# Share of Cd replaced by Zn as a means of setting the lattice parameter b of Cd4Te2SeS (Amm2)

The aim here is to find the share of Cd replaced by Zn for which Cd4Te2SeS (Amm2) has a lattice parameter b of 8.6788 Å, within 0.0300 Å, using SevenNet-l3i5 calculations in SevenNet 0.13.0. Runs are limited to 0, 25, 50, 75 and 100 %, and no intermediate settings are available.

Starting at 75 %, we obtain 8.4355 Å. This is too low, and a single run does not show which way to go, so a second run is made at 25 %. It gives 8.7639 Å.

With the target between the values at 25 % and 75 %, the next setting is 50 %, lying between them. The result is 8.6868 Å. The deviation from the target is now within the tolerance. In all, three runs were made.

For reference, every run discussed so far is summarised below, in the order in which it was made.

```
share replaced (%)	b (Å)
75	8.4355
25	8.7639
50	8.6868
```